For ZrTa3Nb4N8 (P3m1), the pressure is varied until the change in volume per atom reaches -0.9 %, within 0.1 %. Each value comes from MACE-MPA-0 in MACE 0.3.16. Runs are restricted to 3, 6, 9 and 12 GPa, and no other settings can be requested.

Starting at 12 GPa, the result is -3.4 %.

9 GPa is tried next and gives -2.6 %. It was the only direction left, because the first run used an extreme setting and its value was too low.

From a linear estimate the target lies at about 2.6 GPa. Running at the nearest setting, 3 GPa, yields -0.9 %.

This matches the target of -0.9 % within tolerance. The search stops after three runs.